Which of 14 point defects in crystals that contain antimony has a defect formation energy of 2.840 eV, within 0.100 eV? The defect formation energy is calculated for one candidate at a time with PBEsol in GPAW.

The table below lists the maximum shift of a host atom of every candidate, taken from earlier calculations.

| candidate | crystal structure | defect | max. shift of a host atom (Å) |
|---|---|---|---|
| Ga3SbAs2 | Cm | Sb-on-As antisite (site 1 of 4), cell of 36 atoms | 0.14 |
| Ga4SbAs3 | P-43m | As vacancy, cell of 31 atoms | 0.62 |
| Ge2BiSb3Te8 | Pm | Cu interstitial, cell of 29 atoms | 0.38 |
| Ga6SbAs5 | Cm | As vacancy (site 5 of 5), cell of 23 atoms | 0.67 |
| SnBiSbS4 | – | Bi-on-Sb antisite, sheet, cell of 28 atoms | 0.12 |
| Ga2SbAs | R3m | As vacancy, cell of 27 atoms | 2.36 |
| BiSb3Te3Se3 | – | Se vacancy (next to 1 Bi and 5 Sb), sheet, cell of 19 atoms | 0.28 |
| Al2SbAs | Cm | Al vacancy (site 5 of 6), cell of 23 atoms | 0.48 |
| BiSb3Te2Se4 | – | Se vacancy (site 3 of 4), sheet, cell of 19 atoms | 0.18 |
| GaBSbAs | R3m | As vacancy, cell of 27 atoms | 0.54 |
| AlIn2SbP2 | Imm2 | P vacancy (next to 2 Al and 2 In), cell of 29 atoms | 0.63 |
| SbAsTe2S | – | S-on-As antisite, sheet, cell of 35 atoms | 0.49 |
| Rb2SbBr6 | Fm-3m | C interstitial, cell of 37 atoms | 1.35 |
| AlGaSbAs | R3m | Al interstitial, cell of 29 atoms | 2.44 |

The choice is guided by a trend seen in earlier results for point defects in crystals that contain antimony: those with a larger maximum shift of a host atom mostly show a higher defect formation energy. The calculation for the As vacancy in Ga4SbAs3, the first candidate, gives 2.685 eV. To bring the value up, a crystal with a larger maximum shift of a host atom is chosen: the As vacancy in Ga6SbAs5, at 0.67 Å. It gives 2.802 eV. This crystal is the one that was looked for, so the search ends after two runs.